The target is a minimum direct gap of 3.453 eV, with a tolerance of 0.200 eV, among 17 crystals that contain lanthanum. Each candidate is calculated separately with HSE06 in the unnamed plane-wave code. The following list gives the mean atomic mass of each candidate, known in advance.

```
candidate,mean atomic mass (u)
LaLuSe3 (Pnma),110
LaBiO4 (C2/c),69
La2AlInO6 (R-3),52
LaGa2Ag3O6 (C2/m),58
LaGaO3 (R-3c),51
LaLuAl2O6 (P4/mmm),46
LaNbO4 (I4_1/a),49
LaAs2 (P2_1/c),96
LaTaO4 (Cmc2_1),64
LaSiO (R-3m),61
Ba2LaTaO6 (Fm-3m),69
LaAgO2 (R-3m),70
Ba2LaNbO6 (C2/m),60
LaLuS3 (Pnma),82
La2TaN3O (Immm),74
LaNbO4 (C2/c),49
Ba2LaTaO6 (R-3),69
```

For crystals that contain lanthanum, earlier results link a higher mean atomic mass to a smaller minimum direct gap in most cases. This is used to pick the next candidate.

The first candidate is LaNbO4 (C2/c), with a minimum direct gap of 5.533 eV. The result is above the target, so I moved to a crystal with a higher mean atomic mass, namely LaAgO2 at 70 u. It gives 4.291 eV. Drawing a straight line through the last two results gives a mean atomic mass of roughly 84 u. The closest remaining match is LaLuS3 at 82 u, with a result of 3.467 eV. That is within the tolerance, so this crystal is the one being looked for.